For PbTiO3 (P4mm), the biaxial strain in the (001) plane is sought at which the band gap equals 2.166 eV to within 0.004 eV. Each run uses r2SCAN in the unnamed code. The available settings are limited to -2, -1, 0, +1 and +2 %.

The search begins at 0 %, with a result of 2.148 eV.

Being below the target, this result alone does not show which way to move. A run at +1 % gives 2.125 eV.

The last two runs, joined by a straight line, point to about −0.8 %. At −1 %, the nearest available setting, the result is 2.166 eV.

The result lies within the tolerance, so the search stops here.